**Screening films with (11-20) faces that contain sulfur by surface energy**

Among 15 films with (11-20) faces that contain sulfur, we seek one with a surface energy of 0.64 J/m² within 0.01 J/m². The calculations use Stillinger-Weber as implemented in LAMMPS 22 Jul 2025, one candidate at a time. For each candidate, the mean nearest-neighbour distance is known from previous calculations. These values are shown below.

| candidate | crystal structure | film | mean nearest-neighbour distance (Å) |
|---|---|---|---|
| Zn3Cd2S5(11-20) | R3m | 7.8 Å | 2.37 |
| Cd4Te2SeS(11-20) | R3m | 11.0 Å | 2.65 |
| ZnCd2S3(11-20) | P3m1 | 8.1 Å | 2.43 |
| Zn3TeSeS(11-20) | P3m1 | 8.2 Å | 2.44 |
| ZnHg4S5(11-20) | R3m | 8.3 Å | 2.47 |
| Zn5Se4S(11-20) | R3m | 8.0 Å | 2.42 |
| Cd5Se2S3(11-20) | R3m | 8.4 Å | 2.54 |
| Cd4SeS3(11-20) | P3m1 | 10.6 Å | 2.54 |
| Zn2Cd2HgS5(11-20) | R3m | 8.1 Å | 2.43 |
| Zn2CdSeS2(11-20) | P3m1 | 7.9 Å | 2.40 |
| Cd4HgS5(11-20) | R3m | 8.3 Å | 2.53 |
| Cd3Hg2SeS4(11-20) | R3m | 8.5 Å | 2.54 |
| Cd2HgSeS2(11-20) | P3m1 | 8.5 Å | 2.54 |
| CdHg2S3(11-20) | P3m1 | 8.3 Å | 2.53 |
| CdS(11-20) | wurtzite | 12.4 Å | 2.53 |

In earlier results for films with (11-20) faces that contain sulfur, a larger mean nearest-neighbour distance usually accompanies a lower surface energy. Candidates are chosen with this in mind. The search begins with Cd4SeS3(11-20). Its surface energy is 0.87 J/m². Since the value is above the target, we try Cd4Te2SeS(11-20), with a larger mean nearest-neighbour distance of 2.65 Å. This gives 0.64 J/m². This crystal is therefore the one sought, and the search ends.